To establish the biaxial strain in its plane that gives GaIn5Te4Se2 (single layer) a band gap of 1.042 eV (tolerance 0.030 eV), a series of PBEsol calculations was performed with CP2K 2026.2. Runs are available at 0, +1, +2 and +3 % and at no other settings.

The search started at +1 %, where the value obtained was 1.364 eV.

The result lies above the target. To establish the trend, a second point was calculated at +3 %, giving 1.031 eV.

The result is within the tolerance, and no further runs were needed. In total the search took two runs.

Interpolating the results, a value of exactly 1.042 eV would be expected at approximately +2.93 %.